The question is which number of layers gives SnO (Pmn2_1) a minimum direct gap of 2.091 eV, within 0.030 eV. It is answered by calculations with LDA, carried out in Quantum ESPRESSO. Before these calculations, the crystal structures were relaxed with PBE+D3(BJ). Calculations are available only at the following settings: 1, 2, 3 and 4 layers.

A first calculation at 4 layers gives 2.007 eV. The search proceeds to 2 layers and obtains 2.300 eV. This follows from the first run, made at the edge of the range, having returned too low a value, which left only one side to explore.

The target is enclosed by the runs at 2 layers and 4 layers, so the search moves to 3 layers. This gives 2.089 eV. This value is acceptable, being within the tolerance, and the search concludes with three runs in all.